### The pressure at which Mg (hcp) attains a prescribed mean nearest-neighbour distance

The question considered here is which pressure brings the mean nearest-neighbour distance of Mg (hcp) to 3.099 Å, to within 0.002 Å. It is answered by calculations in SIESTA with LDA. Runs were possible at 0, 0.5, 1 and 2 GPa only, and the discussion below is confined to these settings.

As a starting point, the calculation at 0 GPa gives 3.121 Å. At 1 GPa, the calculation gives 3.099 Å. This setting was selected because the preceding value was too high and because pressure usually brings the atoms closer together. This lies within the tolerance, and the search therefore ends after two runs.